### Finding the share of Si replaced by Al that gives CoSiGe (P4/nmm) a set volume per atom

Quantum ESPRESSO calculations with vdW-DF3-opt2 guide the search. The target is a volume per atom of 13.78 Å³ for CoSiGe (P4/nmm), within 0.05 Å³. We vary the share of Si replaced by Al. We restrict the search to the settings we can compute, which are 0, 25, 50, 75 and 100 %.

The first run, at 75 %, gives 14.42 Å³. Too high. To find the direction we need a second point. At 100 % the result is 14.70 Å³.

Fit a straight line to the last two points. It predicts the target at about 18 %. At 25 %, the nearest setting, we obtain 13.96 Å³. The linear estimate from the last two runs is about 7 %. The nearest setting we can use is 0 %. The result is 13.79 Å³. We are within the tolerance now, and the search stops after four runs.